Locating a crystal of specified bulk modulus among crystals of space group P-43m

Which of 11 crystals of space group P-43m has a bulk modulus of 86 GPa, within 3 GPa? The bulk modulus is calculated for one candidate at a time with PBE in the unnamed code.

The table below lists the mean nearest-neighbour distance for each candidate, taken from earlier calculations.

| candidate | mean nearest-neighbour distance (Å) |
|---|---|
| Na3CuBr4 | 2.638 |
| Ge5C3 | 2.104 |
| Y3ZnTlP4 | 2.640 |
| Na3CuI4 | 2.826 |
| In4AsP3 | 2.597 |
| Al7GaAu4 | 2.619 |
| Na3CuCl4 | 2.496 |
| Cd3Sb2P4 | 2.704 |
| Li4Zn4As3P | 2.536 |
| Si7Ge | 2.377 |
| Ge3As4 | 2.506 |

Among crystals of space group P-43m, a larger mean nearest-neighbour distance has mostly gone with a lower bulk modulus in earlier results, and the choice is guided by this.

1. Starting with In4AsP3, one obtains 57 GPa.
2. The value lies below the target, so Na3CuCl4, whose mean nearest-neighbour distance of 2.496 Å is smaller, is calculated next, giving 22 GPa.
3. The result for Na3CuCl4 moved away from the target, against the rule of thumb, so the mean nearest-neighbour distance evidently does not decide the matter alone. With the result below the target, Ge5C3 follows, having a mean nearest-neighbour distance of 2.104 Å, which is smaller. Its result is 121 GPa.
4. With the result above the target, Si7Ge follows, having a mean nearest-neighbour distance of 2.377 Å, which is larger. Its result is 85 GPa.

As the value meets the target of 86 GPa within the tolerance, the search ends with this crystal.